Among crystals of space group Cmmm, one crystal with the wanted density of states near the Fermi level

Which of 10 crystals of space group Cmmm has a density of states near the Fermi level of 1.325 states/eV per atom, within 0.040 states/eV per atom? The density of states near the Fermi level is calculated with r2SCAN in Quantum ESPRESSO, one candidate at a time. Structural relaxation had been carried out earlier with PBE, not with the method of these calculations. The following table lists the mean atomic mass of each candidate, which is already known.

| candidate | mean atomic mass (u) |
|---|---|
| TiW | 115.9 |
| TaV | 115.9 |
| Ni3Pt | 92.8 |
| HfSi | 103.3 |
| Zr3VN4 | 47.6 |
| TiVO4 | 27.1 |
| NbMo | 94.4 |
| Ni3Pd | 70.6 |
| TiSi | 38.0 |
| ZrSi | 59.7 |

For crystals of space group Cmmm, previous results indicate that the density of states near the Fermi level is mostly higher where the mean atomic mass is higher. Candidates are chosen accordingly.

Starting with TiVO4, the result is 0.445 states/eV per atom. The value lies below the target. The next candidate has a higher mean atomic mass: Ni3Pt, at 92.8 u, which gives 1.151 states/eV per atom. From a straight line through the last two points, a mean atomic mass of about 109.0 u is expected to meet the target. HfSi comes closest at 103.3 u and gives 0.438 states/eV per atom. With HfSi, the value moved the wrong way, despite the guide. The mean atomic mass does not account for everything, and further candidates are calculated. Since the result is too low, TiW is chosen next for its higher mean atomic mass of 115.9 u. The result is 1.316 states/eV per atom. With the target at 1.325 states/eV per atom, this result is close enough, and the search concludes with this crystal.